We search 9 crystals of 5 elements for one with a band gap of 0.281 eV, within 0.060 eV, and calculate each candidate in turn with vdW-DF-C09 in SIESTA 5.4.2. The crystal structures used here are relaxed beforehand with PBE.

The following table gives the mean atomic mass, known in advance, for each candidate.

| candidate | structure | mean atomic mass (u) |
|---|---|---|
| Ba2NaLaTi4O12 | P4/mmm | 41.0 |
| NaSc3HgSb3As | R3m | 88.7 |
| NaSc3HgSb2As2 | Cmm2 | 83.5 |
| Ba4Zr2SnPbO12 | I4/mmm | 62.5 |
| Sr4ZrHfTi2O12 | I4/mmm | 45.4 |
| Al5GaSb4AsP | Pm | 66.5 |
| NaLaTi4Pb2O12 | P-42m | 48.0 |
| Al5GaSb2As3P | Pm | 58.7 |
| Al5GaSb3As2P | Pm | 62.6 |

For crystals of 5 elements, earlier results link a higher mean atomic mass to a smaller band gap in most cases, and we pick candidates accordingly.

1. We start with Al5GaSb3As2P, which gives 0.528 eV.
2. Too high, so we pick Al5GaSb4AsP, with a higher mean atomic mass of 66.5 u, and get 0.467 eV.
3. From the last two points, a straight line gave about 78.4 u for the mean atomic mass at the target. NaSc3HgSb2As2, with 83.5 u, was nearest among those left and gave 0.258 eV.

This crystal meets the target of 0.281 eV, so the search ends after three runs.